A series of MACE-MPA-0+D3(BJ) calculations in MACE was undertaken to establish the strain along [001] under uniaxial stress at which the transverse strain of La2TaNbO8 (P2) lies within 0.040 % of -0.171 %. The available settings are limited to -1, -0.5, +0.5 and +1 %, and calculations at intermediate values are not possible.

The initial run was made at -1 % and produced 0.364 %. The value obtained so far is too high. Since a crystal that is stretched in one direction usually shrinks across it, the next run was made at -0.5 %, which gives 0.184 %. A linear estimate from the last two results places the target at about +0.49 %. The run was made at +0.5 %, the closest setting available, and yielded -0.170 %. This lies within the tolerance of the target, and the search is concluded after three runs.